Setting the mean nearest-neighbour distance of Os (hcp) by adjusting the pressure

Using PBEsol in ABINIT 10.8.3, we look for the pressure that brings the mean nearest-neighbour distance of Os (hcp) to 2.654 Å, within 0.001 Å. We can run calculations at 0, 2.5, 5 and 7.5 GPa and at no other settings.

The search begins with a run at 0 GPa, giving 2.668 Å. As pressure usually brings the atoms closer together, and the result so far is too high, 2.5 GPa is tried next. It yields 2.663 Å.

Drawing a straight line through the last two results puts the target at roughly 7.0 GPa. We therefore run at 7.5 GPa, the closest setting available, and get 2.654 Å. The result lies within the tolerance, which ends the search after three runs.

For reference, all runs are set out here in chronological order.

| pressure (GPa) | mean nearest-neighbour distance (Å) |
|---|---|
| 0 | 2.668 |
| 2.5 | 2.663 |
| 7.5 | 2.654 |